## Finding the biaxial strain in its plane that gives W3MoSe6S2 (single layer) a target film height

The question is at which biaxial strain in its plane the film height of W3MoSe6S2 (single layer) reaches 3.322 Å, within 0.006 Å. I answered it with GFN1-xTB calculations in tblite. For this one, runs can be done at -3, -1.5, 0, +1.5 and +3 % and nowhere in between.

At 0 % the result is 3.380 Å. Too high, but a single run doesn't show the trend. A second run at +1.5 % gives 3.350 Å. Fitting a straight line to the last two runs suggests +2.9 %. The closest setting on offer is +3 %, and the result is 3.322 Å. That is within the tolerance, so the search stops here.